At what pressure does the change in volume per atom of Al2CuAg2Ir (P-4m2) come to -10.49 %, within 0.40 %? Calculations with PBEsol in VASP will settle this. The calculations are limited to a fixed set of settings, namely 4, 8, 12 and 16 GPa, and no values in between are available.

The first run, at 4 GPa, gives -3.20 %.
With the first run at one end of the range and its value too high, there is only one direction left to search. 12 GPa comes next and yields -8.19 %.
A straight line through the last two runs reaches the target at about 15.7 GPa. The nearest available setting is 16 GPa, and it gives -10.22 %.
This is within the tolerance, and the search is complete after three runs.